Which of the crystals that contain sodium reaches the wanted refractive index

The goal is to find, among 10 crystals that contain sodium, one with a refractive index of 1.91 ± 0.03. Each candidate is calculated with PBEsol in VASP.

The table lists the band gap of each candidate, taken from earlier calculations.

| candidate | structure | band gap (eV) |
|---|---|---|
| Na8S3O | Pm-3m | 2.0 |
| Na2SiO3 | Cmc2_1 | 3.9 |
| NaLaTe2 | R-3m | 1.4 |
| Na3AsS4 | I-43m | 1.4 |
| NaSbO3 | Pnma | 1.5 |
| Na3ClO | Pm-3m | 2.1 |
| NaLuS2 | R-3m | 2.1 |
| NaLiH4N2 | Fdd2 | 2.2 |
| RbNaBeF4 | P6_3 | 6.3 |
| Na4IF3 | Pm-3m | 4.5 |

Earlier results for crystals that contain sodium show that those with a larger band gap mostly have a lower refractive index. This guides the choice of the next candidate.

1. First, NaSbO3 is calculated, giving a refractive index of 2.10.
2. Since the value is too high, we choose NaLiH4N2, whose band gap is larger at 2.2 eV. The result is 1.68.
3. A straight line through the last two results puts the target at a band gap of about 1.8 eV. Of the remaining candidates, Na8S3O comes nearest (2.0 eV) and gives 1.89.

With this result, the sought crystal is found and the search is complete.